### Which of the crystals that contain beryllium has the wanted longitudinal speed of sound

This record follows a search through 13 crystals that contain beryllium for a longitudinal speed of sound of 4.5 km/s, within 0.1 km/s. Each candidate is calculated in turn with SevenNet-l3i5, using SevenNet. Each candidate's mean atomic mass is known in advance and appears in the table below.

```
candidate	mean atomic mass (u)
BeCd2Se2S (I-4m2)	71
MgBePb2As4 (I-4)	93
LiBeCuIr (F-43m)	68
Be2Hg2SeS3 (P3m1)	74
LaYBe2O5 (Cc)	36
Zn6Be2TeSeS6 (Pm)	51
KBe2BCl2O3 (R32)	21
Mn3BeSe4 (P-43m)	61
MgBeSi2As4 (I-4)	49
Na2BeO2 (I4/mmm)	17
Be2Cd3Te5 (R3m)	99
MnBeSe2 (P-4m2)	55
La2YScBe4O10 (P1)	34
```

We rely on a trend seen in earlier results for crystals that contain beryllium. Those with a higher mean atomic mass mostly have a lower longitudinal speed of sound.

The search begins with La2YScBe4O10, and the result is 5.7 km/s.

Since the result exceeds the target, the next choice is Mn3BeSe4, whose mean atomic mass of 61 u is higher. It yields 4.5 km/s.

So this is the crystal that was looked for, and no further candidates need to be checked.